Search among crystals that contain gallium for a target effective hole mass

Which of 9 crystals that contain gallium has an effective hole mass of 0.141 mₑ, within 0.020 mₑ? The effective hole mass is calculated with LDA in ABINIT, one candidate at a time. Each candidate has a band gap from earlier calculations. These are listed below.

```
candidate,structure,band gap (eV)
GaIn2P3,Cm,0.70
GaIn2P3,Imm2,0.82
YAlGa2N4,Pm,1.74
AlGa5AsP5,Cm,0.50
Ga3InP4,P-43m,1.19
ScGaIn2N4,R-3m,1.18
GaAlN2,R3m,2.84
GaAlN2,P-4m2,3.11
GaP,zinc blende,1.39
```

Among crystals that contain gallium, a larger band gap has mostly gone with a larger effective hole mass in earlier results. The search uses this as a guide. For GaAlN2 (R3m), the first candidate, the effective hole mass is 0.590 mₑ. This is too high, so the next candidate has a smaller band gap: GaP, with 1.39 eV. It gives 0.207 mₑ. A straight line through the last two results puts the target at a band gap of about 1.14 eV. Of the remaining candidates, ScGaIn2N4 comes nearest (1.18 eV) and gives 0.446 mₑ. With ScGaIn2N4, the value moved away from the target instead of toward it. The band gap is only a rough guide. The search proceeds. Since the value is above the target, the search moves to a smaller band gap. GaIn2P3 (Imm2), at 0.82 eV, yields 0.146 mₑ. This matches 0.141 mₑ within the tolerance. The search ends here.